Search for the shear strain between [110] and [001] at which RhGe (CsCl type) reaches a target mean nearest-neighbour distance

It is to be determined at which shear strain between [110] and [001] the mean nearest-neighbour distance of RhGe (CsCl type) reaches 2.639 Å, within 0.004 Å. This is answered by calculations with PBE in GPAW. The available settings are limited to 0, +2.25, +4.5 and +6.75 %, and no runs are possible at other values.

The initial setting is 0 %, for which the calculation gives 2.670 Å.

Because the first run was placed at the end of the available range and its value was too high, the search is restricted to the settings on one side. The next run uses +4.5 %, and 2.613 Å is obtained.

A linear estimate places the target at about +2.4 %. Since +2.25 % is the nearest setting available, the next run is made there, with a result of 2.641 Å.

With this result inside the tolerance, the search is complete after three runs.